**Pressure needed for a chosen density in Ca (fcc)**

This search finds the pressure for which the density of Ca (fcc) equals 1.669 g/cm³ within 0.009 g/cm³. Calculations: PBEsol, ABINIT. We can only run the calculations at 0, 0.5, 1 and 2 GPa.

At 0 GPa, the first run gives 1.641 g/cm³.

The value so far is too low. Since pressure raises the density, the next setting is 0.5 GPa. It gives 1.686 g/cm³. We found no setting within the tolerance. The target of 1.669 g/cm³ lies between the values for 0 GPa and 0.5 GPa. Of these, 0.5 GPa is closer, at 1.686 g/cm³. Interpolating between the two gives roughly 0.31 GPa.